### Finding the share of Ti replaced by Al that gives TiB2 (P6/mmm) a target Poisson's ratio

The aim of this search is to find the share of Ti replaced by Al at which the Poisson's ratio of TiB2 (P6/mmm) reaches 0.2624, within 0.0070. The question is answered with PET-OMAD-S calculations in UPET 0.3.1. It should be kept in mind that the runs are restricted to the settings 0, 33.3, 66.7 and 100 %.

As a starting point, a run at 33.3 % yields 0.1548. This falls short of the target. To learn which way the setting has to go, a second run is made at 66.7 %, giving 0.2095. By a linear estimate from the two most recent runs, the target lies at about 99 %. The calculation at the nearest available setting, 100 %, gives 0.2618. This is close enough to the target to end the search, which took three runs in total.